The task is to find a crystal with a bulk modulus of 56 GPa, within 3 GPa, among 11 crystals of space group Imm2. Each candidate is calculated separately with PBEsol in VASP. The following table gives the mean nearest-neighbour distance of the candidates. The values come from earlier calculations.

```json
[
  {"candidate": "ZnCdHgTe3", "mean nearest-neighbour distance (Å)": 2.729},
  {"candidate": "ZnCd2Se3", "mean nearest-neighbour distance (Å)": 2.508},
  {"candidate": "CdHg2S3", "mean nearest-neighbour distance (Å)": 2.535},
  {"candidate": "In2Se3", "mean nearest-neighbour distance (Å)": 2.567},
  {"candidate": "ZnCdHgS3", "mean nearest-neighbour distance (Å)": 2.435},
  {"candidate": "CdHg2Se3", "mean nearest-neighbour distance (Å)": 2.647},
  {"candidate": "Sc3AlN4", "mean nearest-neighbour distance (Å)": 2.045},
  {"candidate": "CdHg2Te3", "mean nearest-neighbour distance (Å)": 2.816},
  {"candidate": "MgZn2Cd2Te5", "mean nearest-neighbour distance (Å)": 2.705},
  {"candidate": "B3Sb2As", "mean nearest-neighbour distance (Å)": 2.136},
  {"candidate": "Mg3TeSeS", "mean nearest-neighbour distance (Å)": 2.559}
]
```

Among crystals of space group Imm2, a larger mean nearest-neighbour distance has in earlier results mostly gone together with a lower bulk modulus. The search draws on this tendency. The first candidate is ZnCdHgTe3. Its bulk modulus comes out as 44 GPa. The next candidate, CdHg2Se3, has a smaller mean nearest-neighbour distance of 2.647 Å, since the last result was too low. It gives 52 GPa. A linear estimate gives a mean nearest-neighbour distance of about 2.606 Å for the target. Of the candidates left, In2Se3 lies closest, at 2.567 Å. It gives 25 GPa. With In2Se3, the search moves away from the target. The mean nearest-neighbour distance clearly does not account for everything. We proceed nonetheless. The next candidate, ZnCdHgS3, has a smaller mean nearest-neighbour distance of 2.435 Å, since the last result was too low. It gives 66 GPa. By a linear estimate from the last two results, the target corresponds to a mean nearest-neighbour distance near 2.467 Å. The closest remaining candidate is ZnCd2Se3 (2.508 Å), which yields 56 GPa. This meets the target of 56 GPa within the tolerance. The crystal sought has been found after five runs.